### Which of the crystals that contain oxygen has the wanted band gap

Problem: find a crystal among 12 crystals that contain oxygen with a band gap of 1.81 eV, within 0.10 eV. Method: calculate the band gap with HSE06@PBE in GPAW, candidate by candidate. All crystal structures had first been relaxed with PBE, and the calculations start from these.

The mean atomic mass of every candidate is already known and is listed below.

| candidate | mean atomic mass (u) |
|---|---|
| MgZn3O4 (P-43m) | 35.6 |
| LaYAl2O6 (P-3m1) | 37.8 |
| Ba3SrNb2O9 (P-3m1) | 55.3 |
| RbBiO2 (R-3m) | 81.6 |
| Ca4Al6O13 (I-43m) | 23.1 |
| ZrTeO (P2_13) | 78.3 |
| LaLu2YO6 (P4/mmm) | 67.4 |
| HfWO5 (Pmn2_1) | 63.2 |
| Hf3GeO8 (C2) | 61.3 |
| Si2GeSnO8 (Immm) | 31.3 |
| Zn2Ga2CdGeO8 (Cm) | 41.7 |
| AlInHgO4 (R3m) | 58.1 |

Earlier results for crystals that contain oxygen show that those with a higher mean atomic mass mostly have a smaller band gap. This guides the choice. The search starts with LaYAl2O6, which gives 5.03 eV. Too high. A higher mean atomic mass should help, so the next candidate is ZrTeO, with a mean atomic mass of 78.3 u. It gives 2.17 eV. The value exceeds the target, which points to a crystal with a higher mean atomic mass. RbBiO2 has 81.6 u, and its calculation gives 1.77 eV. The search is therefore complete after three runs, and this crystal is the answer.